Calculations with PBEsol in VASP 6.6.1 tell us at which shear strain between [100] and [010] the band gap of FeAsS (P2_1/c) equals 0.694 eV within 0.005 eV. Only the settings 0, +2.25, +4.5 and +6.75 % are available for a run, and the search stays within them.

At 0 %, the first calculation yields 0.789 eV. The search starts at the end of the available range, but the value there is too high. As a result, every remaining candidate lies on one side, and +4.5 % comes next. It yields 0.724 eV.

From a straight line through the last two points, the target lies at about +6.6 %. The nearest setting, +6.75 %, gives 0.696 eV. With this value inside the tolerance, no further run is needed.